Search for the biaxial strain in the (001) plane that gives Ni5S8 (C2/m) a target in-plane stress

At which biaxial strain in the (001) plane does Ni5S8 (C2/m) have an in-plane stress of 2.529 GPa? A deviation of up to 0.300 GPa is accepted. The search uses PBE calculations run in CP2K. Calculations can be performed at -2, -1, +1 and +2 % and at no other setting.

A first run at -1 % gives -1.343 GPa.

The current value is too low. It is known that more stretching needs more tensile stress. The next setting is chosen on that basis. The run uses +1 %. It gives 1.242 GPa.

By a straight line through the last two points, the target lies near +2.0 %. +2 % is the nearest setting available. It yields 2.385 GPa.

The target of 2.529 GPa is met within the tolerance. The search stops here.